The target is an elastic constant C33 of 17.53 GPa, with a tolerance of 3.00 GPa, among 15 crystals that contain mercury. Each candidate is calculated in turn with PET-OMAD-S in UPET 0.3.1.

For each candidate, the volume per atom is already known from earlier calculations:

| candidate | volume per atom (Å³) |
|---|---|
| CdHg2S3 (I-4m2) | 25.1 |
| Ag2HgI4 (P-42m) | 36.5 |
| In2HgTe4 (I-42m) | 34.1 |
| MgHgSe2 (R3m) | 27.4 |
| LaHg2 (P6/mmm) | 25.1 |
| Cd4Hg4Te3Se4S (R3m) | 30.2 |
| ZnHgS2 (R3m) | 22.1 |
| Cd4HgRh2Si (R3m) | 19.2 |
| HgZnTe2 (P3m1) | 31.2 |
| Zn3HgSe4 (P3m1) | 23.9 |
| SrHg2AsP (P4mm) | 27.4 |
| Zn4HgTe2Se3 (R3m) | 25.7 |
| Zn8Hg2Te4SeS5 (R3m) | 23.9 |
| Zn3Be2Hg3S8 (P3m1) | 20.0 |
| Al2HgTe4 (P-42m) | 31.6 |

Earlier results for crystals that contain mercury show that those with a larger volume per atom mostly have a lower elastic constant C33. This guides the choice of candidates. The search begins with Cd4HgRh2Si, which gives 66.43 GPa. With the result too high, Zn4HgTe2Se3 follows, having a larger volume per atom of 25.7 Å³. It gives 101.87 GPa. The result for Zn4HgTe2Se3 moved away from the target, against the rule of thumb, so volume per atom is not all that counts. The search goes on. Since the value is above the target, a candidate with a larger volume per atom is chosen: Ag2HgI4, at 36.5 Å³. Its result is 18.25 GPa. With this result, the search has found its crystal.